Here is how I looked for the biaxial strain in the (001) plane that brings the minimum direct gap of SiGe5N8 (Pm) to 2.53 eV, within 0.01 eV. All runs used RPBE in SIESTA. The crystal structures were relaxed with r2SCAN before these calculations. For the setting itself, the options are limited to -0.8, 0, +0.8 and +1.6 %.

I started at 0 %, which gave 2.73 eV. Since the value was too high and a single run gives no direction, I tried -0.8 % next and got 2.81 eV. Going by a straight line through the last two points, about +2.00 % should hit the target. The nearest setting, +1.6 %, gave 2.53 eV. With that, the target of 2.53 eV is met within the tolerance, and the search is done.

I have put every run mentioned above into the table below, listed in the order they were carried out.

\begin{tabular}{lr}
\hline
strain (\%) & minimum direct gap (eV) \\
\hline
0 & 2.73 \\
-0.8 & 2.81 \\
1.6 & 2.53 \\
\hline
\end{tabular}